# Finding the biaxial strain in the (001) plane that gives CeO2 (fluorite) a chosen in-plane stress

The aim is to find the biaxial strain in the (001) plane at which CeO2 (fluorite) has an in-plane stress of 7.0 GPa, within 0.8 GPa. The runs use PBEsol in CP2K 2026.2. Calculations are available only at -2, -1, +1 and +2 %.

At −2 %, the first result is −8.4 GPa. The last result was too low. In general, more stretching needs more tensile stress. This led to +1 % as the next setting, with a result of 3.9 GPa. By a linear estimate, the target lies at about +1.8 %. The run is made at +2 %, the nearest possible setting. It yields 7.5 GPa. The result lies within the tolerance. No further runs were needed.